The question addressed was which of 9 crystals that contain nitrogen would have a shear modulus of 72.8 GPa with a tolerance of 6.0 GPa. Calculations with PBEsol in the unnamed code were performed on one candidate at a time.

For each candidate, the formation energy obtained in earlier calculations is listed in the table that follows.

| candidate | structure | formation energy (eV/atom) |
|---|---|---|
| Ga3AlN4 | P3m1 | -0.80 |
| TaMoN2 | Imm2 | -0.94 |
| Li5MoAsPN | Pmmm | -0.50 |
| Zr3C2N | I4/mmm | -1.30 |
| TiNbCN | P4mm | -1.19 |
| Ta3VN4 | P-6m2 | -1.30 |
| Ge2SnN4 | I-42d | 0.02 |
| Al2Ga3InAs2N4 | P1 | -0.47 |
| Zr2NbCN2 | P3m1 | -1.45 |

The choice of candidates was guided by earlier results for crystals that contain nitrogen, in which the shear modulus was mostly lower where the formation energy was higher. The first calculation, for TiNbCN, yielded 195.3 GPa. Being too high, the result led to the choice of Al2Ga3InAs2N4, a crystal with a higher formation energy of -0.47 eV/atom, which yielded 66.8 GPa. The crystal was therefore the one sought, and the search concluded.